The goal here is to find, among 11 crystals with the zinc-blende structure, a crystal with a band gap of 1.6 eV, within 0.1 eV. Each candidate is calculated separately with PBE in Elk. For the structure relaxation, PBEsol was used, which is not the method behind the values shown here.

For every candidate, the mean atomic mass is already known. It is given in the following table.

| candidate | mean atomic mass (u) |
|---|---|
| BeSe | 43.99 |
| LiI | 66.92 |
| NbC | 52.46 |
| GaP | 50.35 |
| BeTe | 68.31 |
| BeS | 20.54 |
| TiGe | 60.25 |
| HgTe | 164.09 |
| AlP | 28.98 |
| GePb | 139.91 |
| GaGe | 71.18 |

Earlier results for crystals with the zinc-blende structure show that those with a higher mean atomic mass mostly have a smaller band gap. We use this to guide the choice of the next candidate. A first calculation for NbC gives 0.0 eV. The value lies below the target. We therefore choose a crystal with a lower mean atomic mass, namely BeS (20.54 u), which gives 3.1 eV. Drawing a straight line through the previous two points, the target should be near a mean atomic mass of 35.99 u. The nearest remaining candidate is AlP, at 28.98 u, which gives 1.6 eV. The search ends here, as this crystal matches what we were looking for.